Among 11 films with (10-11) faces, one is sought whose ionisation energy is 4.680 eV, within 0.200 eV. Each candidate is calculated in turn, using PBE in GPAW 26.7.0. For each candidate, the band gap is already known from earlier calculations. The following table gives these values.

\begin{tabular}{lrrr}
\hline
candidate & crystal structure & film & band gap (eV) \\
\hline
Hf2P2S(10-11) & P-3m1 & 6.2 Å & 0.464 \\
CaZn2As2(10-11) & P-3m1 & 9.7 Å & 0.777 \\
Al2O3(10-11) & R-3c & 6.0 Å & 4.779 \\
BaCd2Sb2(10-11) & P-3m1 & 11.2 Å & 0.479 \\
In2O3(10-11) & R-3c & 6.9 Å & 1.655 \\
Li3Bi(10-11) & P6\_3/mmc & 11.2 Å & 0.623 \\
C(10-11) & P6\_3/mmc & 8.7 Å, H-capped & 2.427 \\
NaSbO3(10-11) & R-3 & 4.5 Å & 2.359 \\
Si(10-11) & R-3 & 15.1 Å, H-capped & 0.218 \\
Ge(10-11) & P6\_3/mmc & 10.9 Å, H-capped & 0.648 \\
TiO2(10-11) & P3\_121 & 7.8 Å & 3.370 \\
\hline
\end{tabular}

Earlier work on films with (10-11) faces gives a rule. A larger band gap mostly means a higher ionisation energy. The search follows this rule. The first calculation is for Al2O3(10-11). Its ionisation energy is 8.109 eV. This is too high. So the next candidate should have a smaller band gap. It is NaSbO3(10-11), with a band gap of 2.359 eV. It gives 6.380 eV. This lies above the target. A crystal with a smaller band gap is tried next: CaZn2As2(10-11), at 0.777 eV. The result is 4.657 eV. This crystal fits. Three runs were made in all.